The aim is the biaxial strain in the (001) plane at which ThO2 (fluorite) has a birefringence of -0.017, to within 0.004. Calculations use PBEsol in the unnamed plane-wave code. Runs are restricted to -2, -1, 0, +1 and +2 %, and the search is confined to these settings.

The search begins at 0 %, with a result of 0.000. Too high, but the direction is not yet clear from a single run. A second run at +2 % gives -0.036. A straight line through the last two runs reaches the target at about +0.9 %. The nearest available setting, +1 %, gives -0.018. This is within the tolerance. The search is complete after three runs.